I ask at which biaxial strain in the (0001) plane the minimum direct gap of Si3N4 (P31c) reaches 5.141 eV, within 0.020 eV, and answer it with PBE calculations in VASP. Only the settings -2.25, -1.5, -0.75 and 0 % are open to calculation.

At −1.5 % the result is 5.002 eV. Too low. To find the direction I need a second point, and at 0 % I obtain 4.719 eV. A linear estimate from the last two runs puts the target near −2.24 %. I run at −2.25 %, the closest available setting, and get 5.131 eV. The result falls inside the tolerance, and I stop the search at this point.